**The refractive index of crystals of two elements: a screening for a specified value**

The question is which of 9 crystals of two elements has a refractive index of 2.80, within 0.03. The refractive index is calculated for one candidate at a time with r2SCAN+D3(BJ)-ATM in the unnamed code.

The table below lists the band gap of each candidate, as obtained in earlier calculations.

| candidate | structure | band gap (eV) |
|---|---|---|
| AlN | rock salt | 5.60 |
| BeTe | zinc blende | 2.34 |
| ZnTe | zinc blende | 1.86 |
| SiO2 | P3_221 | 6.67 |
| GeC | P6_3mc | 2.44 |
| TiO2 | rutile | 2.23 |
| AlP | zinc blende | 1.91 |
| SnO2 | P3_221 | 2.32 |
| TiO2 | I4_1/amd | 2.52 |

For crystals of two elements, the refractive index is mostly lower where the band gap is larger, according to earlier results. This relation informs the selection.

Beginning with SiO2, the calculation yields a refractive index of 1.55. As the value is too low, a candidate with a smaller band gap is selected, namely ZnTe, with 1.86 eV. Its result is 2.80. This lies within the tolerance, and the crystal is accordingly the one being looked for.